## How the mean nearest-neighbour distance of Al2GaInO6 (R3) depends on biaxial strain in the (0001) plane: status of the search

The aim of this search is the biaxial strain in the (0001) plane that brings the mean nearest-neighbour distance of Al2GaInO6 (R3) to 1.904 Å within 0.002 Å. All runs use PBE in VASP 6.6.1. I can only run calculations at the following settings: -2, -1, 0, +1 and +2 %.

I started at 0 %, which gives 1.926 Å. The value so far was too high. Since stretching a crystal usually moves its atoms apart, I moved to -2 %, on the side this points to, and obtained 1.905 Å. This is within the tolerance, so I stopped the search after two runs.